## Target strain normal to the plane for Ga6Sb5As (Cm) and the biaxial strain in the (001) plane that yields it

For Ga6Sb5As (Cm), the biaxial strain in the (001) plane is changed until the strain normal to the plane comes to −0.388 %, within 0.050 %. Method: r2SCAN. Program: VASP 6.6.1. Runs are available only at -1, -0.5, +0.5 and +1 %.

The first run is at +0.5 %. It gives −0.246 %.

So far the value is too high. The search moves to +1 % because a crystal that is stretched in a plane usually gets thinner across it. Result: −0.481 %. Settings +0.5 % and +1 % bracket the target of −0.388 %. Both miss the tolerance. +1 % comes closest, with −0.481 %. The target would be reached at about +0.80 % on a straight line between them.